The question here is which of 12 crystals with the cubic Laves structure has a lattice parameter a of 7.05 Å to within 0.04 Å. We calculate the lattice parameter a candidate by candidate with PBE, using Quantum ESPRESSO.

We start from the mean atomic mass, known in advance for all candidates:

```
candidate  mean atomic mass (u)
Au2Pb                       200
Co2Mo                        71
Hf2Ta                       179
SrPd2                       100
TaV2                         94
NaPt2                       138
MgCu2                        50
CaPd2                        84
In2Bi                       146
BaPd2                       117
Au2Bi                       201
Au2Ge                       156
```

Among crystals with the cubic Laves structure, a higher mean atomic mass has mostly gone together with a larger lattice parameter a in earlier results. This trend guides which candidate we try next.

First in line is NaPt2. Its lattice parameter a is 7.57 Å.

This is too high, so we turn to a crystal with a lower mean atomic mass: TaV2, whose mean atomic mass is 94 u. It gives 7.13 Å.

Drawing a straight line through the last two points, we expect the target at a mean atomic mass of roughly 86 u. CaPd2, at 84 u, is the nearest of those remaining and gives 7.75 Å.

The rule of thumb fails for CaPd2, whose result moved away from the target. The mean atomic mass is clearly not all that counts, but we keep going. Since the value is too high, the next candidate should have a lower mean atomic mass. We chose MgCu2, with 50 u, and found 7.03 Å.

The result falls within the tolerance, so this is the crystal the search was after.